The target is a density of states near the Fermi level of 0.421 states/eV per atom for BaSi (Cmcm), with a tolerance of 0.030 states/eV per atom, and the setting to be varied is the thickness of a film with (001) faces. The calculations are done with PBE in SIESTA 5.4.2. It should be kept in mind that the runs are restricted to the settings 6.2, 8.3, 10.4 and 12.5 Å.

The initial run is made at 6.2 Å and gives 1.085 states/eV per atom. The search began at one of the two extreme settings, and the value obtained there was too high. This leaves only the settings on a single side as options, and 10.4 Å was run next. It gave 0.675 states/eV per atom. The last step went in the right direction but not far enough, so the next run is made further on, at 12.5 Å. It gives 0.405 states/eV per atom. This result lies close enough to the target, so no further runs are needed.